The task is to find which of 13 crystals that contain tungsten has a density of 12.80 g/cm³, within 0.30 g/cm³. We calculate the density for one candidate at a time with PET-MAD-S 1.6 in UPET. We already know the mean atomic mass of all candidates. Here it is:

| candidate | structure | mean atomic mass (u) |
|---|---|---|
| Hf2WMo3N6 | P3m1 | 76.1 |
| TiWC | R3m | 81.2 |
| W2Se3O3 | Cmm2 | 81.6 |
| Ti3W4 | Fmmm | 125.6 |
| MgWPb2O6 | Fm-3m | 71.9 |
| WP | WC type | 107.4 |
| Ti3WC4 | I4/mmm | 46.9 |
| TaNbW2Si6Ge2 | Pc | 79.6 |
| CdCu2WO4 | I4mm | 60.9 |
| TiWMoSnS8 | P-1 | 58.6 |
| NbWSi4 | C2/m | 64.8 |
| TiRuWC | P-6m2 | 86.2 |
| Ta2W2CN | P2/m | 125.9 |

The choice is guided by what earlier results show for crystals that contain tungsten: where the mean atomic mass is higher, the density is mostly higher as well.

We start with Ti3WC4, which gives 7.66 g/cm³. That is too low, so we move to a crystal with a higher mean atomic mass: TiRuWC, at 86.2 u. It gives 11.33 g/cm³. A linear estimate from the last two results points to a mean atomic mass of roughly 101.9 u. The closest candidate left is WP, at 107.4 u, which gives 12.29 g/cm³. From a straight line through the last two results, the target should sit at a mean atomic mass of about 118.7 u. Ti3W4, with 125.6 u, is the nearest remaining candidate and gives 12.80 g/cm³. That matches the target within the tolerance, and the search ends with this crystal.